The pressure at which the density of ZnO (zinc blende) reaches 5.87 g/cm³, within 0.02 g/cm³, was sought by calculations at the rigid-ion Morse level with LAMMPS. The accessible settings are restricted to 0, 3, 6, 9 and 12 GPa, and no runs are possible at any other value.

Initially, 0 GPa was used, and 5.80 g/cm³ was obtained. A value that is too low has been obtained up to this point. Since pressure raises the density, the setting 6 GPa is selected next, and the result is 6.01 g/cm³. A linear estimate from the two most recent runs gives about 2.0 GPa. Since 3 GPa is the nearest available setting, it was used. The result was 5.91 g/cm³. No setting reaches the target within the tolerance. The target of 5.87 g/cm³ lies between the results for the neighbouring settings 0 GPa and 3 GPa, but neither result is close enough. The closest is obtained with 3 GPa, at 5.91 g/cm³. A straight line between the two results reaches the target at about 1.9 GPa.

The following table lists every run in the sequence in which it was carried out.

```
pressure (GPa)  density (g/cm³)
0                          5.80
6                          6.01
3                          5.91
```